Finding the strain along [111] under uniaxial stress at which Si (diamond) reaches a set volume per atom

The task is to find the strain along [111] under uniaxial stress at which Si (diamond) has a volume per atom of 20.20 Å³, within 0.03 Å³. The runs use r2SCAN in VASP 6.6.1. At settings other than -1, 0, +1 and +2 %, no runs are possible.

A first calculation at 0 % yields 20.12 Å³. The value so far is too low. Since stretching a crystal usually gives it more volume, the next setting is +2 %, which gives 20.39 Å³. By a linear estimate from the last two runs, the target lies near +0.6 %. The closest setting available, +1 %, gives 20.26 Å³. Conclusion: no setting meets the target. 0 % and +1 % are neighbours, and the target of 20.20 Å³ falls between their results without either coming within the tolerance. Closest is +1 % at 20.26 Å³, and linear interpolation puts the target near +0.6 %.